For Ba2AgSbO6 (I4/m), I determine with BLYP+D3(BJ) calculations in SIESTA the strain along [001] under uniaxial stress at which the band gap comes to 0.74 eV within 0.01 eV. For the crystal structures, I relied on a prior relaxation performed with HSE06. Calculations were feasible at -2.4, -1.2, 0, +1.2 and +2.4 % and at no other setting.

The initial run at 0 % gives a value of 0.88 eV.

Since the result is too high and one run does not indicate the direction, I add a run at +1.2 %, which gives 0.93 eV.

The last two runs, joined by a straight line, put the target at roughly −3.4 %. At −2.4 %, the nearest available setting, I find 0.74 eV.

This is close enough to 0.74 eV to meet the tolerance, and I stopped there.